Adjusting biaxial strain in the (0001) plane to reach a target volume per atom in GaIn3Se3S (P3m1)

The aim is to find the biaxial strain in the (0001) plane at which the volume per atom of GaIn3Se3S (P3m1) reaches 27.311 Å³, within 0.060 Å³, using SevenNet-l3i5+D3(BJ) calculations in SevenNet. We can run the calculations at -1.5, -0.75, 0, +0.75 and +1.5 %, and at no other settings.

A first run at 0 % comes out at 27.585 Å³. So far the result is too high. It is known that stretching a crystal usually gives it more volume. Following this, the search moves to -0.75 % and obtains 27.315 Å³. Being within the tolerance, this result concludes the search.